Lattice parameter a of Sc4AlIn3N8 (Cm) as a function of share of In replaced by Ga

Target: lattice parameter a of Sc4AlIn3N8 (Cm) equal to 20.787 Å (tolerance 0.040 Å). Varied: share of In replaced by Ga. Method: WC, SIESTA. The data set contains runs at 0, 33.3, 66.7 and 100 % and at no other settings.

The search starts at 66.7 %, which gives 20.259 Å. This is too low. A single run does not show which direction raises the value, so a second run is made at 100 %. It gives 20.001 Å.

The last step moved away from the target. The next run is on the other side, at 0 %, and gives 20.795 Å. This is within the tolerance, and the search ends. Interpolation between runs places exactly 20.787 Å at about 1.0 %.